Which of 11 crystals of space group P-4m2 has a maximum zone-centre phonon frequency without LO shift of 197.2 cm⁻¹, within 20.0 cm⁻¹? The maximum zone-centre phonon frequency without LO shift is calculated for one candidate at a time with SevenNet-0 in SevenNet 0.13.0. Earlier calculations provide the mean nearest-neighbour distance of every candidate. The table shows them.

```
candidate   mean nearest-neighbour distance (Å)
Co3Rh3WMo                                2.6294
NiPd2IrGe2                               2.4499
TiCo3Rh3W                                2.6052
Hf3WO8                                   2.0896
GaInSb2                                  2.7554
ScTaO4                                   2.0414
Ca2FeMoSi2                               2.6207
Al6AsP5                                  2.3901
HfSn3S8                                  2.4844
LuNbO4                                   2.1092
NbSiC2                                   1.9601
```

The candidates are crystals of space group P-4m2. In earlier results for such crystals, a larger mean nearest-neighbour distance mostly went with a lower maximum zone-centre phonon frequency without LO shift. This rule guides the search.

The search starts with GaInSb2. The result is 173.2 cm⁻¹. Since this falls short of the target, the search moves to a smaller mean nearest-neighbour distance. Co3Rh3WMo has 2.6294 Å and gives 206.0 cm⁻¹. This is the crystal sought. The search took two runs.